**Search over pressure for a set density in Al7As2P3N2 (Cm)**

This entry looks for the pressure at which Al7As2P3N2 (Cm) has a density of 3.02 g/cm³, within 0.01 g/cm³. The runs use GFN1-xTB in tblite. Runs are available only at 0, 1.5, 3 and 6 GPa.

At 0 GPa, the first result is 2.96 g/cm³.

A value that is too low calls for a change of setting. It is known that pressure raises the density. This points to 1.5 GPa. With 1.5 GPa, the value is 3.02 g/cm³.

The result meets the target within the tolerance. No further runs are needed.